# Identifying a crystal with a given degree of spin polarisation near the Fermi level among crystals of space group F-43m

Among 13 crystals of space group F-43m, we look for a degree of spin polarisation near the Fermi level of 99.11 %, allowing a tolerance of 3.00 %. The degree of spin polarisation near the Fermi level is computed with PBEsol in GPAW 26.7.0, one candidate at a time. The table below lists the known mean atomic mass of every candidate.

```
candidate	mean atomic mass (u)
Mn2CoGe	60.36
CaZrFe4	59.11
MnGaNiPt	94.61
AlNiRhRu	72.41
MnInNiPt	105.88
LiTiFePt	76.43
SrCaFeBiO6	48.85
Fe2NiSi	49.62
MnFeCoSn	72.11
AlCoCuIr	85.42
Co2NiSn	73.82
SrCaNbFeO6	37.24
AlCoCuRh	63.09
```

The choice of the next candidate follows a tendency seen in earlier results for crystals of space group F-43m, where a higher mean atomic mass mostly goes with a lower degree of spin polarisation near the Fermi level. We start with Co2NiSn, which gives 68.84 %. The value falls short of the target, so we turn to a lower mean atomic mass and calculate CaZrFe4 (59.11 u), which yields 15.66 %. With CaZrFe4, the value moves away from the target rather than toward it, showing that the mean atomic mass is not the only factor. The search goes on. With the result below the target, we continue with SrCaNbFeO6, whose mean atomic mass is lower at 37.24 u. It gives 99.99 %. No further crystals need to be examined, since this one meets the target within the tolerance.